A target formation energy among crystals of space group Cmmm

Among 13 crystals of space group Cmmm, we look for one with a formation energy of -2.0691 eV/atom within 0.0900 eV/atom, calculating the formation energy with revPBE in SIESTA for one candidate at a time.

For each candidate, the mean nearest-neighbour distance is already known from earlier calculations:

| candidate | mean nearest-neighbour distance (Å) |
|---|---|
| FeSnF4 | 2.155 |
| Y2MgNiAu | 2.855 |
| NbVS4 | 2.381 |
| Ti3NiSi8 | 2.519 |
| ZrHfCo4Si4 | 2.388 |
| MnFeF4 | 2.103 |
| FeNiF4 | 2.050 |
| HfSiO4 | 1.874 |
| TaIrO4 | 2.020 |
| GeSnO4 | 1.979 |
| ZrTi3N4 | 2.155 |
| BaSr2Ti3O9 | 2.151 |
| HfWO4 | 2.054 |

Earlier results for crystals of space group Cmmm show that those with a larger mean nearest-neighbour distance mostly have a higher formation energy. This guides the choice of candidates.

The search starts at BaSr2Ti3O9, whose formation energy is -3.1150 eV/atom. The value falls short of the target, so we move to ZrHfCo4Si4, whose mean nearest-neighbour distance of 2.388 Å is larger. It gives -0.7376 eV/atom. We continue with FeSnF4, whose mean nearest-neighbour distance is smaller at 2.155 Å, because the last result is too high. This yields -2.0715 eV/atom. This crystal is the one the search looks for, so it ends here.